Screening crystals of three elements for a target band gap

Candidates come from a set of 12 crystals of three elements, and DD-r2SCANH calculations in VASP give the band gap of each in turn until one reaches 0.9 eV, within 0.2 eV. The crystal structures come from a prior relaxation with r2SCAN. The following table gives the mean atomic mass of the candidates, known before the search.

```
candidate,mean atomic mass (u)
Mg4Se3O (Pm-3m),43.8
Mg3CdSe4 (P-43m),62.7
HfGeO4 (Cmmm),52.5
MgCdTe2 (R3m),98.0
Ca4Bi2O (I4/mmm),84.9
TaTlPt (half-Heusler),193.5
Si3GeO8 (Cmmm),23.7
CdCN2 (R-3m),38.1
ScAuS2 (R-3m),76.5
HfAlAu (half-Heusler),134.1
YVO4 (I4_1/a),34.0
MgCdSe2 (R3m),73.7
```

For crystals of three elements, earlier results indicate that the mean atomic mass and the band gap mostly move in opposite directions. The search therefore picks candidates by their mean atomic mass.

First, we calculate MgCdTe2 and obtain 2.5 eV.

Too high, so we turn to HfAlAu, whose mean atomic mass of 134.1 u is higher. It gives 1.0 eV.

The search therefore ends with this crystal as the one sought.